For TiB2 (P6/mmm), we search for the share of Ti replaced by Nb that gives a lattice parameter c of 3.2399 Å, within 0.0007 Å. Each run uses SevenNet-0 in SevenNet 0.13.0. The workflow accepts only 0, 4.17, 6.25 and 12.5 % as settings, so the answer has to come from this list.

At 12.5 %, the first calculation yields 3.2490 Å. We begin at the edge of the range and get a value that is too high. This leaves one direction open, so we continue with 6.25 % and obtain 3.2412 Å. We keep going the same way and try 0 %, which gives 3.2310 Å. We take 4.17 % next, as the target lies between the values at 0 % and 6.25 %. This run gives 3.2379 Å. The search ends without a match. The neighbouring settings 4.17 % and 6.25 % bracket 3.2399 Å, yet both results miss the tolerance. 6.25 % comes closest at 3.2412 Å, and linear interpolation between the two puts the target at about 5.4 %.